Target: a minimum direct gap of 2.85 eV (tolerance 0.04 eV) for BaTiO3 (Amm2), adjusted through the biaxial strain in the (100) plane. Method: r2SCAN, Quantum ESPRESSO. Structural relaxation was carried out beforehand with PBEsol. The computed settings are restricted to -2, -1, 0, +1 and +2 %.

A first run was made at 0 %. It gives 3.05 eV.

This is above the target. A single run does not show which direction to take, so a second run was made at -1 %, giving 2.83 eV. The deviation from the target of 2.85 eV is within the tolerance, and the search ends after two runs.